Our task is to find, among 11 crystals that contain nitrogen, a crystal whose elastic constant C13 equals 85.1 GPa within 4.0 GPa. Calculations with MACE-MPA-0+D3(BJ) in MACE are carried out for one candidate at a time. For each candidate, the formation energy has already been calculated. The table gives these values.

<table>
<tr><th>candidate</th><th>structure</th><th>formation energy (eV/atom)</th></tr>
<tr><td>ZnSiN2</td><td>R3m</td><td>-0.6362</td></tr>
<tr><td>Si3Ge3N8</td><td>R3</td><td>-0.6411</td></tr>
<tr><td>Li7Ag2N3</td><td>R-3m</td><td>-0.3368</td></tr>
<tr><td>B2PN</td><td>P-6m2</td><td>0.0564</td></tr>
<tr><td>YAl2CNO</td><td>R-3m</td><td>-1.6602</td></tr>
<tr><td>Sc3In2N5</td><td>R-3m</td><td>-1.1985</td></tr>
<tr><td>Li7Cu2N3</td><td>R-3m</td><td>-0.4237</td></tr>
<tr><td>Zr3Si3N8</td><td>R3</td><td>-1.1703</td></tr>
<tr><td>InN</td><td>wurtzite</td><td>-0.0490</td></tr>
<tr><td>Ba2SiGeN4</td><td>I-4</td><td>-0.9348</td></tr>
<tr><td>ScAl5N6</td><td>R32</td><td>-1.4937</td></tr>
</table>

Among crystals that contain nitrogen, a higher formation energy has mostly gone together with a lower elastic constant C13 in earlier results. We use this tendency to choose among the candidates.

1. The first candidate is Ba2SiGeN4. Its elastic constant C13 comes out as 90.8 GPa.
2. This is too high, so a crystal with a higher formation energy is taken next: ZnSiN2, with a formation energy of -0.6362 eV/atom. It gives 87.7 GPa.

The value is within the tolerance of the target, and this crystal is the one sought.